The question is at which strain along [001] under uniaxial stress the uniaxial stress of Ni5Ge3 (C2/c) reaches 1.5 GPa, within 0.3 GPa. Calculations with PBEsol in VASP 6.6.1 answer it. Runs are available only at -2, -1, +1 and +2 %.

At -1 %, the first run gives -1.7 GPa. So far the result is too low. Because more stretching needs more tensile stress, the search moved to +2 %. That run gave 3.3 GPa. From a straight line through the last two runs, the target lies at about +0.9 %. At +1 %, the nearest setting, the result is 1.7 GPa. This value lies close enough to the target of 1.5 GPa. The search is complete.